Among 12 crystals that contain sodium, the aim was to find one with a minimum direct gap of 12.9 eV within 0.2 eV. The minimum direct gap was calculated for one candidate at a time with GLLB-SC in GPAW. Prior to these calculations, the structures were relaxed with PBEsol.

For all candidates, the mean atomic mass had been determined previously. The values are listed below.

| candidate | structure | mean atomic mass (u) |
|---|---|---|
| KNaSe | Pnma | 47.0 |
| Cs2NaInCl6 | Fm-3m | 61.6 |
| NaPF6 | Fm-3m | 21.0 |
| NaInI2O6 | Pc | 48.8 |
| NaAgCl2 | P-3m1 | 50.4 |
| NaTlO2 | R-3m | 64.8 |
| Na2S | P6_3/mmc | 26.0 |
| Na2CdSnSe4 | C2/m | 74.1 |
| Na2HgO2 | I4/mmm | 55.7 |
| Na3SbS3 | R3c | 41.0 |
| Na3P | P6_3/mmc | 25.0 |
| NaNbSe2 | P6_3/mmc | 68.5 |

Earlier results for crystals that contain sodium had shown a tendency for those with a higher mean atomic mass to have a smaller minimum direct gap, and the search made use of this. A first calculation for KNaSe yielded a minimum direct gap of 5.0 eV. As the last result was too low, the search moved to a lower mean atomic mass and took NaPF6 (21.0 u), giving 13.0 eV. The search was concluded with NaPF6, which yielded 13.0 eV after two runs.